# Finding the pressure that gives Al3Cu3Ir2 (P-6m2) the wanted mean nearest-neighbour distance

The mean nearest-neighbour distance of Al3Cu3Ir2 (P-6m2) should come to 2.4439 Å, within 0.0010 Å. I searched for the pressure that does this, using PBE in GPAW 26.7.0. The calculations can only be done at 0, 2, 4 and 6 GPa, so those are the values to pick from.

At 0 GPa, the result was 2.4732 Å. We are too high at this point. It is known that pressure usually brings the atoms closer together. That points to 4 GPa, which gives 2.4533 Å.

A straight line through the last two runs reaches the target at about 5.9 GPa. The nearest available setting is 6 GPa. It gave 2.4441 Å. This lies within the tolerance of the target. The search took three runs.